The aim here is to find the biaxial strain in the (0001) plane at which the mean nearest-neighbour distance of BaTiO3 (P6_3/mmc) comes to 2.147 Å, within 0.001 Å. Each step is a MACE-MPA-0 calculation run in MACE 0.3.16. Since calculations could be done at -3, -2, -1 and 0 % only, the question must be answered among these values.

A first calculation at 0 % yields 2.163 Å.

With the value too high, the relevant fact is that stretching a crystal usually moves its atoms apart. Accordingly the next run uses -1 %, giving 2.155 Å.

A linear estimate based on the last two results gives about -2.0 %. The closest setting available is -2 %, and there the result is 2.147 Å.

This lies within the tolerance, so 2.147 Å counts as reached after three runs in total.